We sought the biaxial strain in the (0001) plane at which the maximum zone-centre phonon frequency without LO shift of SnSe2 (CdI2 type) reaches 232.1 cm⁻¹, within 2.0 cm⁻¹. The maximum zone-centre phonon frequency without LO shift was calculated with PBE+D3(BJ) in VASP 6.6.1. Only -3, -1.5, 0, +1.5 and +3 % are available as settings for the runs.

At 0 %, the result is 240.2 cm⁻¹. Since the result is too high, we tried −3 % to see the trend. It gives 256.9 cm⁻¹. A straight line through the last two runs points to about +1.5 %. The run at +1.5 %, the nearest setting, gives 231.4 cm⁻¹. The target was 232.1 cm⁻¹, and this result is within the tolerance. The search ended after three runs.